The aim is to find the biaxial strain in the (0001) plane at which ZnCd3Se4 (P3m1) has a density of 5.78 g/cm³, to within 0.01 g/cm³. Calculations use Stillinger-Weber in LAMMPS. Runs are possible only at -2.25, -1.5, -0.75 and 0 %, so the answer is limited to these settings.

The search begins at 0 %, which gives 5.67 g/cm³.

Setting -0.75 % is tried next and gives 5.72 g/cm³. The choice follows from the last result being too low, since stretching a crystal usually lowers its density.

From the last two runs, a linear estimate gives -1.65 %. At -1.5 %, the closest available setting, the result is 5.78 g/cm³.

With this, the target is met and the search is complete.